### Crystals that contain carbon: identification of a crystal with a specified mean nearest-neighbour distance

Which of 9 crystals that contain carbon has a mean nearest-neighbour distance of 2.16 Å, within 0.01 Å? The mean nearest-neighbour distance is calculated with PBEsol in GPAW, one candidate at a time.

The candidates are listed with their known mean atomic masses:

| candidate | mean atomic mass (u) |
|---|---|
| TaNb2SbC2S2 (Pmm2) | 72.08 |
| Ge4C (C2/m) | 60.51 |
| Ti4ZnPbC2 (P-6m2) | 61.01 |
| HfFe2C (Heusler) | 75.55 |
| Y6ZnInC2 (P4/mmm) | 73.77 |
| Al8C5 (R-3m) | 21.22 |
| Ti4AsC (I-4m2) | 46.40 |
| Si4Ge4SnC (Cm) | 53.36 |
| Si3Ge3C (Cm) | 44.88 |

The selection was guided by earlier results for crystals that contain carbon, according to which those with a higher mean atomic mass mostly have a larger mean nearest-neighbour distance. First run, HfFe2C: mean nearest-neighbour distance 2.42 Å. Above target, hence a candidate with a lower mean atomic mass: Si4Ge4SnC (mean atomic mass 53.36 u) gives 2.24 Å. From a straight line through the latest two points, a mean atomic mass of about 43.50 u is expected. Si3Ge3C (44.88 u) is calculated next: 2.14 Å. Linear estimate: mean atomic mass about 46.58 u. The closest remaining candidate is Ti4AsC, at 46.40 u. Result: 2.17 Å. This matches the target within the tolerance, and the search ends with this crystal.